For NaSc2AgTe4 (P4/mmm), runs with PET-MAD-S 1.6 in UPET search for the share of Te replaced by Se that brings the density to 5.45 g/cm³, within 0.02 g/cm³. Runs are possible only at 0, 25, 50, 75 and 100 %.

First run: 75 %, giving 5.31 g/cm³. Since the value is too low and a single run cannot tell the direction, 25 % is tried next, giving 5.51 g/cm³.

A straight line through the last two runs reaches the target at about 40 %. The nearest available setting, 50 %, gives 5.45 g/cm³. This falls within the tolerance, so the search for 5.45 g/cm³ ends with three runs.

Below, the runs appear in the sequence in which they were carried out.

```
share replaced (%)  density (g/cm³)
75                             5.31
25                             5.51
50                             5.45
```